I want to find the pressure at which NaCoO2 (R-3m) has a lattice thermal conductivity at 300 K of 49 W/(m K), within 1 W/(m K). For this I use PBEsol in VASP 6.6.1. My calculations are limited to the following settings: 0, 2.5, 5, 7.5 and 10 GPa.

At 7.5 GPa I obtain 46 W/(m K). Too low, then. I do not yet know which way to move, so I try 2.5 GPa, which gives 39 W/(m K). A straight line through the last two runs reaches the target at about 9.6 GPa. The nearest setting available is 10 GPa, which gives 51 W/(m K). No available setting works here. The target of 49 W/(m K) falls between the results of the neighbours 7.5 GPa and 10 GPa, and neither is within the tolerance. The closest is 10 GPa at 51 W/(m K). Interpolating linearly, I would expect the target at roughly 9.0 GPa.